**Which of the films with (11-20) faces that contain arsenic has the wanted electron affinity**

Problem: which of 12 films with (11-20) faces that contain arsenic has an electron affinity of 3.5 eV, within 0.1 eV? I calculate the electron affinity with PBE+D3(BJ) in VASP 6.6.1, one candidate at a time. The geometries come from a prior relaxation with PBEsol. Here is the band gap of each candidate as known from earlier calculations.

```
candidate           crystal structure    film  band gap (eV)
ZnSnSbAs(11-20)                   R3m  10.6 Å          0.371
AlGa2As3(11-20)                  P3m1  10.1 Å          0.739
K2Be2AsP(11-20)                 P-6m2   7.6 Å          1.564
BeGeAs2(11-20)                    R3m   3.8 Å          0.901
GaInSbAs(11-20)                   R3m   8.6 Å          0.873
Ga5As3P2(11-20)                   R3m   7.9 Å          1.047
CaAlAs(11-20)                    P3m1   9.9 Å          0.331
Ga3SbAs2(11-20)                  P3m1   6.2 Å          0.145
Al2BiAs(11-20)                    R3m   4.2 Å          1.502
Ga2InSb2As(11-20)                P3m1   4.3 Å          1.123
AlInAsP(11-20)                   P3m1   8.1 Å          1.484
Ga2In3As2P3(11-20)                R3m   8.2 Å          1.199
```

Among films with (11-20) faces that contain arsenic, a larger band gap has mostly gone with a smaller electron affinity in earlier results, and this guides my choice.

I begin with ZnSnSbAs(11-20) and get an electron affinity of 4.4 eV.

The result is above the target. Next I try Ga5As3P2(11-20), whose band gap is larger (1.047 eV), and obtain 4.0 eV.

Too high. I move to a larger band gap and choose Al2BiAs(11-20) (1.502 eV), which gives 3.5 eV.

That matches the target of 3.5 eV within the tolerance, so I stop here.